For AuSn (NiAs type), the lattice parameter a is to be brought to 4.207 Å within 0.010 Å by choosing the share of Sn replaced by Pd. Runs use PBEsol in VASP. No setting other than 0, 6.25, 12.5 and 25 % can be run.

A first run is made at 0 %. It gives 4.332 Å. 6.25 % comes next and gives 4.282 Å. The opening run, made at the end of the range, came out too high, which left only one direction to search. A straight line through the last two runs reaches the target at about 15.6 %. The nearest available setting, 12.5 %, gives 4.240 Å. Still short of the target, so the search continues in the same direction to 25 %, giving 4.189 Å. No available setting reaches 4.207 Å within the tolerance. The target sits between the neighbouring settings 12.5 % and 25 %, and a straight line between their results meets it at about 20.6 %. The nearer of the two is 25 %, which gives 4.189 Å.